The question here is at which thickness of a film with (10-10) faces the electron affinity of CdS (wurtzite) reaches 3.7 eV, within 0.1 eV. Calculations with PBEsol in GPAW 26.7.0 answer it. Keep in mind that we can only run the calculations at 3.6, 7.2, 10.7 and 14.3 Å, so the answer has to be one of those settings.

The first run, at 14.3 Å, gives 4.6 eV. Starting at an extreme setting has a useful consequence here: the value was too high, so every remaining candidate lies on the same side. The next run used 7.2 Å and returned 4.3 eV. The direction was right and the step too small, so the next run goes further, to 3.6 Å, with the result 3.8 eV. That is close enough to 3.7 eV, so no further runs were needed.